At what biaxial strain in the (0001) plane is the volume per atom of SnSe2 (CdI2 type) equal to 24.593 Å³, within 0.030 Å³? We settle this with LDA calculations in CP2K. Keep in mind that the runs are limited to -1, 0, +1 and +2 %.

At 0 %, the first result is 24.689 Å³.

We are too high at the moment. Recall that stretching a crystal usually gives it more volume. Following that, we try −1 % next, which gives 24.527 Å³.

Neither −1 % nor 0 % gives a result within the tolerance, although the target of 24.593 Å³ lies between them. Of the two, −1 % comes closest with 24.527 Å³. Drawing a straight line between the two results, we would reach the target at about −0.6 %.